## Finding the pressure that gives Ga2TeSe (R3m) the desired lattice parameter c

This section follows a search for the pressure that brings the lattice parameter c of Ga2TeSe (R3m) to 23.2741 Å, with a tolerance of 0.0500 Å, based on PBE+D3(BJ) runs in VASP. Runs are available at 0, 1, 2 and 3 GPa and at no other settings, which means the setting in question can only be one of these.

Starting at 0 GPa, the calculation gives 24.2714 Å. It is known that pressure usually shortens the lattice parameters. With the current value too high, this pointed the search toward 1 GPa, and the run there gave 23.8317 Å. From a straight line through the last two runs, the target should be reached at about 2.3 GPa. The next run is therefore made at 2 GPa, the nearest setting available, and gives 23.5194 Å. A linear estimate from the last two results places the target near 2.8 GPa. The closest setting available is 3 GPa, where the value is 23.2767 Å. Since the value is within the tolerance, the search ends at this run, having used four runs in total.